# SiC (zinc blende): steering its maximum zone-centre phonon frequency without LO shift with the strain along [001] under uniaxial stress

At which strain along [001] under uniaxial stress does the maximum zone-centre phonon frequency without LO shift of SiC (zinc blende) reach 797.1 cm⁻¹, to within 0.6 cm⁻¹? Calculations with PBEsol in SIESTA 5.4.2 answer the question. The available runs cover -1, 0, +1 and +2 % and nothing in between.

We start at 0 % and obtain 803.0 cm⁻¹.

To see which way the value moves after a first result that is too high, we add a run at -1 % and obtain 808.2 cm⁻¹.

A straight line through the last two runs reaches the target at about +1.1 %. The nearest available setting is +1 %, which gives 800.7 cm⁻¹.

A linear estimate from the last two results points to about +2.0 %. We run the nearest available setting, +2 %, and get 796.8 cm⁻¹.

With the target reached within the tolerance, no further runs are needed. In total the search took four runs.